The goal is a formation energy of -0.71 eV/atom, within 0.06 eV/atom, and the candidates are 12 crystals of 5 elements. Calculations with LDA in CP2K 2026.2 are done for one candidate at a time.

For each candidate, the mean nearest-neighbour distance has been calculated before. These values are collected in the table below.

```
candidate       structure  mean nearest-neighbour distance (Å)
ScAlGa4In2As8          Pm                                 2.46
Ga2In4Sb3AsP2          P1                                 2.50
Ge2BiSbTe4Se           Cm                                 2.78
YScGaInN4            P2/m                                 2.26
YInMoSnS8           I-4m2                                 2.34
Al3Ga5Te2Se2S4         P1                                 2.35
Ga2In6Te6SeS           P1                                 2.86
Cs2CdSeSO6            R3m                                 1.96
AlGa3InAs3P2           Cm                                 2.39
GeSnSb4Te5S3           Cm                                 2.77
BiSbTeSeS            P2/m                                 2.81
KCdCO3F             P-6m2                                 1.74
```

For crystals of 5 elements, earlier results indicate that the formation energy is mostly higher where the mean nearest-neighbour distance is larger. The choice of candidates follows this trend.

A first calculation for Ga2In4Sb3AsP2 gives a formation energy of -0.17 eV/atom. That is too high. A candidate with a smaller mean nearest-neighbour distance is needed, so YScGaInN4 (2.26 Å) comes next and gives -1.12 eV/atom. A linear estimate from the last two results places the target near a mean nearest-neighbour distance of 2.36 Å. The closest remaining candidate is Al3Ga5Te2Se2S4 (2.35 Å), which gives -0.58 eV/atom. From the last two results, a straight line reaches the target at a mean nearest-neighbour distance of roughly 2.33 Å. The remaining candidate closest to this is YInMoSnS8, at 2.34 Å, and it gives -0.68 eV/atom. With this result, the search for a crystal near -0.71 eV/atom is complete.